## Minimum direct gap among crystals of four elements

The question here is which of 9 crystals of four elements reaches a minimum direct gap of 4.104 eV, give or take 0.100 eV. We calculated the minimum direct gap one candidate at a time, using HSE12s in the unnamed code. The structures we used were relaxed beforehand with a different method, HSE06. The table below lists the mean atomic mass of each candidate, which we already know.

```
candidate    structure  mean atomic mass (u)
Ba3ZrTi2O9       P-3m1                  49.5
BeCd4Te4Se         R3m                 104.8
Ba3HfTi2O9       P-3m1                  55.3
ZnCd4Te4Se         R3m                 110.4
In2Ag2TeSe3         C2                 101.2
Al2Ag2TeSe3         C2                  79.3
Cd4HgTe4Se         R3m                 124.0
Ga2Ag2TeSe3         C2                  90.0
Ba3Ti2SnO9       P-3m1                  51.4
```

For crystals of four elements, a higher mean atomic mass usually goes along with a smaller minimum direct gap, based on earlier results. This helped us choose the next candidate.

1. We started with BeCd4Te4Se, which gives 1.443 eV.
2. That falls short of the target. Moving to a lower mean atomic mass, we tried Ba3Ti2SnO9 at 51.4 u, which gives 4.511 eV.
3. From a straight line through the last two results, the target lies at a mean atomic mass of about 58.5 u. The nearest candidate left is Ba3HfTi2O9, with 55.3 u, giving 4.157 eV.

That is close enough, so this is the one.